**Searching among films with (11-20) faces for a target surface energy**

The question in this section is which of 14 films with (11-20) faces has a surface energy of 0.93 J/m², to within 0.09 J/m². The surface energy was calculated one candidate at a time with PBEsol in VASP.

The mean nearest-neighbour distance of each candidate is already known from earlier calculations and is listed in the table below.

| candidate | crystal structure | film | mean nearest-neighbour distance (Å) |
|---|---|---|---|
| In3NiPd(11-20) | P3m1 | 6.7 Å | 2.649 |
| BeO(11-20) | wurtzite | 4.0 Å | 1.564 |
| CaMn2P2(11-20) | P-3m1 | 5.6 Å | 2.338 |
| NbWC(11-20) | P3m1 | 7.7 Å | 2.086 |
| InAlN2(11-20) | P3m1 | 6.6 Å | 1.903 |
| FeCoNi(11-20) | P3m1 | 6.1 Å | 2.366 |
| SrCeO3(11-20) | P3m1 | 5.7 Å | 2.206 |
| GaTlAsP(11-20) | R3m | 4.1 Å | 2.398 |
| SnPbSe2(11-20) | R-3m | 6.4 Å | 2.889 |
| WN(11-20) | WC type | 7.1 Å | 2.124 |
| Cu2AsBr(11-20) | P3m1 | 3.5 Å | 2.261 |
| MnFeTe2(11-20) | P-3m1 | 4.1 Å | 2.590 |
| MgAl2AgAu2(11-20) | P-3m1 | 9.0 Å | 2.683 |
| IrRuSi4(11-20) | R-3m | 7.6 Å | 2.397 |

Earlier results for films with (11-20) faces show that those with a larger mean nearest-neighbour distance mostly have a lower surface energy, and this was used to guide the choice of candidates.

The calculation for MnFeTe2(11-20), the first candidate, gives 0.61 J/m².

As this is too low, a crystal with a smaller mean nearest-neighbour distance was needed, and GaTlAsP(11-20), at 2.398 Å, gives 0.44 J/m².

GaTlAsP(11-20) gives a result further from the target, which goes against the rule of thumb and shows that the mean nearest-neighbour distance is not all that counts. The search continues below. Since the result is too low, I moved to SrCeO3(11-20), whose mean nearest-neighbour distance is smaller at 2.206 Å, and this gives 0.95 J/m².

The result is within the tolerance of the target, which means this is the crystal being looked for. The search took three runs.